### A screen of crystals that contain oxygen for a chosen mean nearest-neighbour distance

This search covered 9 crystals that contain oxygen and sought a mean nearest-neighbour distance of 1.641 Å, within 0.030 Å. Each candidate was calculated individually with PBE+D3(BJ) using Quantum ESPRESSO 7.5. The mean atomic mass, already known for every candidate, is listed in the following table.

| candidate | mean atomic mass (u) |
|---|---|
| P2O3 (Pccn) | 22 |
| In2BrClO2 (Pmm2) | 63 |
| MgZnH4O4 (P2/m) | 16 |
| GeO2 (I4/m) | 35 |
| GeO2 (rutile) | 35 |
| MgI2O6 (P3) | 42 |
| LiP2HO6 (R32) | 17 |
| LuAl2BiO6 (Fm-3m) | 53 |
| Ba2TeO (P3m1) | 105 |

For crystals that contain oxygen, earlier results indicated that the mean nearest-neighbour distance was mostly larger when the mean atomic mass was higher. The choice of candidates followed this trend. First, 2.759 Å was obtained for Ba2TeO. The result exceeded the target, so a candidate with a lower mean atomic mass was calculated next. For GeO2 (I4/m), with 35 u, the result was 1.896 Å. Since the value exceeded the target, the next candidate was chosen with a lower mean atomic mass. The calculation for MgZnH4O4 (16 u) yielded 1.195 Å. A linear estimate from the last two results indicated a mean atomic mass of about 28 u. The nearest remaining candidate, P2O3 (22 u), yielded 1.651 Å. The result met the target of 1.641 Å within the tolerance, and this crystal was taken as the one sought.